Using MACE-MPA-0 in MACE 0.3.16, candidates from 10 crystals that contain ytterbium are calculated one after the other until one has a Young's modulus within 3.00 GPa of 120.13 GPa.

Earlier calculations already give the mean nearest-neighbour distance of every candidate, listed below.

<table>
<tr><th>candidate</th><th>structure</th><th>mean nearest-neighbour distance (Å)</th></tr>
<tr><td>YbZrSi2</td><td>Amm2</td><td>2.64</td></tr>
<tr><td>YbLaAl2O6</td><td>P-3m1</td><td>1.96</td></tr>
<tr><td>Yb4SO3</td><td>Pm-3m</td><td>2.51</td></tr>
<tr><td>RbYb2TlSe2S2</td><td>R3m</td><td>2.88</td></tr>
<tr><td>Yb3SnO</td><td>Pm-3m</td><td>2.59</td></tr>
<tr><td>YbLuAl2O6</td><td>P-3m1</td><td>1.94</td></tr>
<tr><td>YbLaTi2O6</td><td>P4/mmm</td><td>2.10</td></tr>
<tr><td>YbScSi2</td><td>Amm2</td><td>2.66</td></tr>
<tr><td>YbGdAl2O6</td><td>P-3m1</td><td>1.95</td></tr>
<tr><td>Yb4S3O</td><td>Pm-3m</td><td>2.73</td></tr>
</table>

Earlier results for crystals that contain ytterbium show that those with a larger mean nearest-neighbour distance mostly have a lower Young's modulus. This guides the choice among the candidates.

First candidate: YbZrSi2, with a Young's modulus of 148.12 GPa. Too high. Next is RbYb2TlSe2S2, which has a larger mean nearest-neighbour distance (2.88 Å), giving 19.81 GPa. The linear estimate from the last two results is a mean nearest-neighbour distance of about 2.69 Å. Of the crystals left, YbScSi2, at 2.66 Å, is nearest, and it gives 121.41 GPa. That matches the target within tolerance, and the search ends with this crystal.